From a set of 14 crystals that contain hafnium, a crystal with a bulk modulus of 178.0 GPa, within 4.0 GPa, is to be found by successive PBEsol calculations with the unnamed code. Below, the candidates are given with the volume per atom known from earlier calculations.

| candidate | structure | volume per atom (Å³) |
|---|---|---|
| Ba2HfNbO6 | P4/mmm | 13.9 |
| Hf2AsP | P6_3/mmc | 18.3 |
| ZrHfSiGe | P4/mmm | 19.2 |
| Hf2CN4 | P-3m1 | 12.1 |
| Hf2CO | P-3m1 | 11.9 |
| ZrHfCO | P4/mmm | 12.0 |
| HfTi3CN3 | P4mm | 10.1 |
| Hf3SiN4 | Pm-3m | 11.3 |
| HfGeO4 | I4_1/amd | 11.6 |
| HfVB2 | P4/mmm | 11.6 |
| Sr2HfTiO6 | Amm2 | 13.0 |
| Hf3AlC2 | P6_3/mmc | 15.0 |
| Hf6Al2CN | C2/m | 16.7 |
| HfVMoC2 | R3m | 11.8 |

For crystals that contain hafnium, it is known from earlier results that the bulk modulus is mostly lower where the volume per atom is larger. This relation is applied when candidates are chosen.

The first candidate, Hf2AsP, yields a bulk modulus of 146.8 GPa. As the result is too low, Hf6Al2CN is calculated next, its volume per atom of 16.7 Å³ being smaller. It yields 155.2 GPa. Taking a straight line through the preceding two results, a volume per atom near 12.4 Å³ is predicted. Among the remaining crystals, Hf2CN4 (12.1 Å³) is nearest and yields 177.1 GPa. The target of 178.0 GPa is thus met by this crystal, and no further candidates were examined.